A Young's modulus of 288.74 GPa, within 10.00 GPa, is wanted from one of 11 crystals of space group Imm2. Calculations with PBE in GPAW 26.7.0 test the candidates one after another. The table below shows the volume per atom of each candidate, as found in earlier calculations.

```
candidate	volume per atom (Å³)
TaVP2	14.74
Al3AsP2	21.77
AlGaInSb3	31.91
Si3Ge2Sn	23.86
ZnHg2Te3	34.01
NaCdAu2Ge2	20.94
Cd3TeSeS	30.24
Si2Ge3Sn	24.35
Al3As2P	22.65
Cd2HgTe3	36.14
B3SbP2	13.63
```

Among crystals of space group Imm2, those with a larger volume per atom mostly have a lower Young's modulus, according to earlier results. The search follows this.

First comes ZnHg2Te3, with a result of 41.15 GPa.

This lies below the target. We move to a smaller volume per atom and pick B3SbP2 (13.63 Å³). It gives 292.36 GPa.

That matches the target of 288.74 GPa. The search ends here.